We search 11 crystals of space group I4/mmm that contain cobalt for one with a longitudinal speed of sound of 3.94 km/s, give or take 0.04 km/s, running EAM in LAMMPS for one candidate at a time.

Earlier calculations give the mean nearest-neighbour distance for each candidate, listed in the table below.

```
candidate  mean nearest-neighbour distance (Å)
Ta8Co                                    2.792
Fe2CoPt                                  2.562
Fe3Co2                                   2.454
CoNiPt2                                  2.603
CoPd8                                    2.698
Fe2CoPd                                  2.604
Co2Ni5Pt                                 2.511
Fe2CoCu                                  2.527
Fe2CoNi                                  2.514
FeCo2Ni                                  2.505
Co2NiPt                                  2.548
```

Among crystals of space group I4/mmm that contain cobalt, a larger mean nearest-neighbour distance mostly goes with a lower longitudinal speed of sound, according to earlier results. The search uses this to pick candidates. We start with Co2Ni5Pt and get 5.11 km/s. We need a lower value and turn to CoPd8, with a larger mean nearest-neighbour distance of 2.698 Å. It returns 4.86 km/s. Since the value is too high, we try Ta8Co, which has a larger mean nearest-neighbour distance (2.792 Å). Result: 3.95 km/s. This is the crystal we want, and the search ends.